The question is which biaxial strain in the (001) plane brings the density of Hf2Cu (I4/mmm) to 12.46 g/cm³, within 0.02 g/cm³. Each run uses r2SCAN in the unnamed plane-wave code. Only the settings -1.6, -0.8, 0, +0.8 and +1.6 % are available for runs.

The search starts at 0 % and gets 12.56 g/cm³. The current value is too high. As stretching a crystal usually lowers its density, the search steps to +1.6 % and obtains 12.38 g/cm³. On a straight line through the last two points, the target lies at about +0.89 %. A run at the nearest setting, +0.8 %, gives 12.47 g/cm³. This is within tolerance. Result: 12.47 g/cm³ at +0.8 %, after three runs.